Picking out one of the crystals of space group Pm by its bulk modulus

Goal: find a crystal among 12 crystals of space group Pm with a bulk modulus of 55.2 GPa ± 1.0 GPa. Each candidate gets its own Stillinger-Weber run in LAMMPS 22 Jul 2025.

Here is the mean nearest-neighbour distance for each candidate, taken from earlier calculations.

| candidate | mean nearest-neighbour distance (Å) |
|---|---|
| Zn7CdTe4Se2S2 | 2.505 |
| Zn4CdHgS6 | 2.376 |
| Zn2Hg4Te3SeS2 | 2.545 |
| ZnCd3Te2Se2 | 2.590 |
| Cd4TeSe2S | 2.599 |
| Zn7HgS8 | 2.350 |
| ZnHg3Se2S2 | 2.474 |
| Zn2CdHgTe2Se2 | 2.548 |
| Zn3Cd3Te4SeS | 2.572 |
| Zn3Hg2TeSe2S2 | 2.461 |
| Zn4TeSe2S | 2.435 |
| Cd3HgSeS3 | 2.537 |

Past results on crystals of space group Pm point one way. A larger mean nearest-neighbour distance usually comes with a lower bulk modulus, and that helps decide what to try. First candidate: Zn7CdTe4Se2S2. Its bulk modulus comes out at 78.3 GPa. The result is above the target, so the next candidate should have a larger mean nearest-neighbour distance. ZnCd3Te2Se2 has 2.590 Å and comes out at 52.4 GPa. The last two results, joined by a straight line, point to a mean nearest-neighbour distance of about 2.581 Å. Among the candidates left, Zn3Cd3Te4SeS is nearest, with 2.572 Å, and gives 56.9 GPa. Nothing found after three runs. The goal was 55.2 GPa, and the results point to a mean nearest-neighbour distance somewhere between 2.572 Å and 2.590 Å. No candidate left to try sits in that range. The nearest value came from Zn3Cd3Te4SeS, with 56.9 GPa.